The task is to find the share of Y replaced by Sc at which YSb (rock salt) has a mean nearest-neighbour distance of 3.099 Å. A result within 0.008 Å counts. We use PBE in GPAW. Runs are possible at 0, 33.3, 66.7 and 100 %, and at no other setting.

The first run is at 33.3 %. It gives 3.013 Å. The value is below the target. With a single point we cannot yet see the direction. We try 100 %. The result is 2.939 Å.

That moved us away from the target. We turn around and try 0 %. The result is 3.097 Å. That is within the tolerance, so the search ends.